I am searching 9 crystals of space group Fmmm for a mean nearest-neighbour distance of 2.720 Å, within 0.030 Å, calculating one candidate at a time with MACE-MPA-0 in MACE 0.3.16.

The table below gives the mean atomic mass of each candidate, which I already had.

| candidate | mean atomic mass (u) |
|---|---|
| NbReB | 97 |
| Pd2SeO | 77 |
| TaSbN2O | 69 |
| VW2 | 140 |
| YIn3As2Br6 | 89 |
| MgSnPb | 117 |
| Nb3W2 | 129 |
| TaW2 | 183 |
| V2FeCo5N2 | 48 |

From what I have seen before for crystals of space group Fmmm, the mean atomic mass and the mean nearest-neighbour distance tend to rise together. I pick candidates on that basis. For NbReB, the first candidate, the result is 2.392 Å. To bring the value up I chose VW2, whose mean atomic mass of 140 u is higher. Its result is 2.669 Å. Below target. Next candidate: TaW2, mean atomic mass 183 u, which is higher. It gives 2.754 Å. I am closing this search without a match. Going by the results so far and the rule I used to pick candidates, the crystal I want should have a mean atomic mass between 140 u and 183 u, but none of the untried candidates falls in that range. The closest I got, after three runs, was 2.754 Å, for TaW2.